Search among crystals of space group C2/m for a target formation energy

Goal: find among 9 crystals of space group C2/m a crystal whose formation energy is -0.47 eV/atom, within 0.10 eV/atom. Each candidate was calculated separately with r2SCAN in VASP. The table below gives the known mean atomic mass of each candidate.

| candidate | mean atomic mass (u) |
|---|---|
| La2ScAlO6 | 45 |
| GeO2 | 35 |
| HfTi2MoO8 | 42 |
| WAs2 | 111 |
| ZrHf3N4 | 85 |
| Sn2Pb3Se2S3 | 111 |
| Hf3Nb3C2N4 | 75 |
| Pb5Se3S2 | 134 |
| ZnPb4Te5 | 153 |

Earlier results for crystals of space group C2/m showed that those with a higher mean atomic mass mostly have a higher formation energy. This guided the choice of candidates. For Hf3Nb3C2N4, the first candidate, the result was -1.42 eV/atom. Too low. The next candidate, Sn2Pb3Se2S3, had a higher mean atomic mass of 111 u and came out at -0.56 eV/atom. The result was within the tolerance, and the search ended with this crystal.